This section finds the thickness of a film with (001) faces at which the mean nearest-neighbour distance of ZrPtSi (Pnma) comes to 2.553 Å, within 0.001 Å, using calculations with PBEsol in VASP. Calculations are available only at 3.8, 7.5, 11.3 and 15.1 Å.

A first run at 15.1 Å yields 2.556 Å. The search began at the end of the range of settings, where the result came out too high. This leaves settings on one side only. With 11.3 Å the calculation gives 2.553 Å. This meets the target of 2.553 Å within the tolerance, which ends the search.